## Finding a wanted elastic constant C44 among crystals that contain copper

Among 9 crystals that contain copper, I wanted to find one with an elastic constant C44 of 146 GPa, allowing 2 GPa. Rather than calculating all of them, I computed the elastic constant C44 with SevenNet-l3i5 in SevenNet 0.13.0 for one candidate after another. From earlier calculations, the volume per atom of each candidate is already known. I list these values in the following table.

```
candidate           volume per atom (Å³)
Ba2CuSe3 (P-6)                    39.774
Cu3Si4O12 (Im-3)                   8.532
TiGaCu6 (P4/mmm)                  12.827
Al6CoCu2Ag (P3m1)                 15.400
VCr4CuS8 (F-43m)                  17.783
Al3NiCuPt (P4mm)                  13.412
CoCu7 (P-6m2)                     11.762
CuPtIrRu (P4mm)                   14.172
NbCo3Cu3Os (P-4m2)                12.422
```

Earlier results for crystals that contain copper show that those with a larger volume per atom mostly have a lower elastic constant C44. I use this to guide the choice of the next candidate.

The search starts with Ba2CuSe3. Its elastic constant C44 is 1 GPa. The result is below the target. Moving to a smaller volume per atom, I took Cu3Si4O12, at 8.532 Å³, which gives 147 GPa. That matches the target of 146 GPa, and the search among the crystals is complete.